At what number of layers does the minimum direct gap of PbO (P4/nmm) come to 2.19 eV, within 0.03 eV? To answer this, we carried out rev-vdW-DF2 calculations with Quantum ESPRESSO. Only the settings 1, 2, 3 and 5 layers are accessible in these calculations.

We started at 3 layers, which gives 2.05 eV. The value is below the target. Since one run alone cannot tell us which way to go, we tried 1 layer next and obtained 2.51 eV. With the target between the values at 1 layer and 3 layers, the next setting is 2 layers, between the two, giving 2.18 eV. This is within the tolerance, so the search is complete.